### Matching a target surface energy among films that contain tin

The surface energy of 14 films that contain tin is not yet known. One with 0.606 J/m², within 0.040 J/m², is wanted. They are calculated one at a time with PBEsol in Quantum ESPRESSO 7.5. For each candidate, the mean nearest-neighbour distance is already known from earlier calculations. The values follow.

```
candidate       crystal structure    film  mean nearest-neighbour distance (Å)
PdSn(001)                    Pnma  12.6 Å                               2.6569
PtSnS4(110)                  Imma  10.2 Å                               2.3692
MgSnO3(11-20)                 R-3   5.3 Å                               2.0018
MgSnN2(11-20)                 R3m   3.4 Å                               1.9540
Ba2Sn(010)                   Pnma   5.5 Å                               3.4080
AuPdSn8(010)                 C222  17.4 Å                               2.7722
CdCu2SnO4(010)               C2/m   8.1 Å                               1.9008
SnPbTe2(110)               P4/mmm   6.4 Å                               2.9438
SnSe(110)               rock salt   6.3 Å                               2.8910
VSnO4(100)                   Cmmm   9.7 Å                               1.9065
LiMgSn(110)          half-Heusler   9.0 Å                               2.7608
ZrPdSn(110)          half-Heusler   8.9 Å                               2.6596
CoCuSn2(10-10)              P-3m1   6.9 Å                               2.4948
La2CdSnO6(001)             P2_1/c  12.0 Å                               2.1321
```

The candidates are films that contain tin. In earlier results for such crystals, a larger mean nearest-neighbour distance mostly went with a lower surface energy. This rule guides the search. The first calculation, for VSnO4(100), gives 1.195 J/m². The result lies above the target. Next is PtSnS4(110), with a larger mean nearest-neighbour distance of 2.3692 Å. It gives 0.607 J/m². This is the crystal that was sought. The search ends.